Exercise: at which biaxial strain in the (11-20) plane does the minimum direct gap of Al3As2P (P3m1) reach 2.709 eV, within 0.010 eV? Calculations with HSE06@PBE in GPAW answer this. Before these calculations, the crystal structures were relaxed with PBE. The search is restricted to 0, +0.5, +1 and +1.5 %, since no other settings can be run.

A first run at 0 % yields 2.741 eV.

Too high already at the end setting: this leaves only the settings on one side. Trying +0.5 % next gives 2.675 eV. The search ends without a match: 0 % and +0.5 % are neighbouring settings whose results bracket 2.709 eV, yet both miss the tolerance. Closest is 0 % (2.741 eV). Linear interpolation places 2.709 eV at about +0.24 %.